# On the biaxial strain in the (001) plane needed for a given band gap in HfO2 (P2_1/c)

At which biaxial strain in the (001) plane does the band gap of HfO2 (P2_1/c) reach 3.938 eV, within 0.010 eV? Calculations with PBEsol in VASP answer this. Prior to the calculations, PBE was used to relax the crystal structures. Runs could be performed at -2, -1, 0, +1 and +2 % and at no other settings.

A first calculation at 0 % gives 3.899 eV.

Too low as it stands, the result leaves the direction open, so the next run is placed at +2 %. It gives 3.811 eV.

On a straight line through the two latest results, the target falls at about -0.9 %, and the run at -1 %, the nearest available setting, gives 3.961 eV.

No setting met the target. The neighbouring settings -1 % and 0 % bracket the target of 3.938 eV, but neither result falls within the tolerance. The closer of the two is -1 %, with 3.961 eV, and a straight line between the two results reaches the target at about -0.6 %.

Listed below, in order of execution, are all the runs discussed so far.

| strain (%) | band gap (eV) |
|---|---|
| 0 | 3.899 |
| 2 | 3.811 |
| -1 | 3.961 |